### Which value of the strain along [001] under uniaxial stress brings ZnSn3O4 (I4mm) to the wanted volume per atom

I wanted to find the strain along [001] under uniaxial stress at which ZnSn3O4 (I4mm) has a volume per atom of 17.36 Å³ (tolerance 0.03 Å³), so I ran VASP with PBE+D3(BJ) at several settings. Of all the settings, only -2, -1, 0, +1 and +2 % are open to me for runs.

I began with 0 %, which gave 17.05 Å³.

The last result was too low, and since stretching a crystal usually gives it more volume, +2 % was the sensible next setting. That run gave 17.36 Å³.

So +2 % is the answer, with 17.36 Å³. I needed two runs to get there.